Using r2SCAN in GPAW 26.7.0, we look for the pressure at which the lattice parameter a of Ga4Bi2SbP (I-42m) equals 6.0132 Å to within 0.0030 Å. Keep in mind that calculations are available only at 0, 0.5, 1, 1.5 and 2 GPa, so the answer has to be one of these settings.

A first run at 0 GPa gives 6.0548 Å. So far the result is too high. Recall that pressure usually shortens the lattice parameters. Following that, we try 1 GPa next and obtain 6.0191 Å.

Continuing in the same direction to 1.5 GPa, we find 6.0023 Å. We have run out of settings. The results for 1 GPa and 1.5 GPa, two neighbours in the list, bracket the target of 6.0132 Å, but each misses it by more than the tolerance allows. The nearer one is 1 GPa with 6.0191 Å. Linear interpolation between the two suggests a value of about 1.18 GPa would hit the target.